I used PET-OMat-S in UPET to find which of 11 crystals of space group P-4m2 reaches an elastic constant C13 of 92.23 GPa. The tolerance was 3.00 GPa, and each run covered one candidate.

Here is the volume per atom of each candidate, taken from earlier calculations.

```
candidate	volume per atom (Å³)
GaBP2	15.9
Zn2TeSe	26.5
MnFeNi4Pt2	12.5
Sc2Cu3Ru3C2	13.1
Fe2Co3Pd3	13.0
GaAlN2	11.2
MnCo4Ni3	11.0
Al2AsP	22.2
CdSnN2	16.1
TaSiC2	12.4
TiNb3Co8	12.5
```

I went by a trend seen in earlier results for crystals of space group P-4m2. Those with a larger volume per atom mostly have a lower elastic constant C13.

Zn2TeSe came first. Its elastic constant C13 is 37.45 GPa. This falls short. Al2AsP has a smaller volume per atom, 22.2 Å³, so I tried it next. It gives 54.18 GPa. A straight line through the last two points suggests a volume per atom of about 12.4 Å³. So I took TaSiC2, at 12.4 Å³, the closest remaining match. That gives 152.12 GPa. Too high, so I picked CdSnN2, whose volume per atom is larger at 16.1 Å³. Its result is 94.23 GPa. This is the one. The search among the crystals stops here.